At which biaxial strain in the (0001) plane does the strain normal to the plane of ScGaN2 (P3m1) reach -4.6 %? A deviation of 0.4 % is allowed. The runs use PBEsol in Quantum ESPRESSO. The settings at which a calculation may be performed are restricted to -3, -1.5, +1.5 and +3 %.

The first run is at -3 %. It gives 3.3 %. So far the result was too high. It is known that a crystal that is stretched in a plane usually gets thinner across it. That pointed to +1.5 % as the next setting. The run gave -2.0 %. A straight line through the last two runs reaches the target at about +3.7 %. The nearest available setting is +3 %. It gives -4.5 %. The value is close enough to the target. No further runs are needed.